# Searching crystals of three elements for a target Debye temperature

The task is to pick out, from 11 crystals of three elements, one with a Debye temperature of 289.2 K within 10.0 K. The candidates are calculated singly with LAK in VASP 6.6.1.

Below is the mean atomic mass for every candidate, known before the search starts.

```
candidate         structure  mean atomic mass (u)
BaSnO3     cubic perovskite                    61
KPbCl3     cubic perovskite                    71
TiSiO4                F-43m                    23
ZrSnO3     cubic perovskite                    52
RbAlO2                Fd-3m                    36
TiGeO3     cubic perovskite                    34
CsAlO2                Fd-3m                    48
SnPbO3     cubic perovskite                    75
Na2BrCl              P4/mmm                    40
KHgCl3     cubic perovskite                    69
Ca2TeSe              P4/mmm                    72
```

Earlier results for crystals of three elements show that those with a higher mean atomic mass mostly have a lower Debye temperature. We use this to guide the choice.

First up is KPbCl3, with a Debye temperature of 157.7 K. Too low. Going to a lower mean atomic mass, we tried BaSnO3 (61 u) and got 516.5 K. Drawing a straight line through the two latest results, the target should sit at a mean atomic mass of roughly 67 u. Among those left, KHgCl3 is nearest at 69 u. Its result is 169.1 K. Here is where things stand: no remaining candidate has a mean atomic mass between 61 u and 69 u, which is the window the results and the search rule point to. The nearest value we found was 169.1 K, for KHgCl3. That closes the search.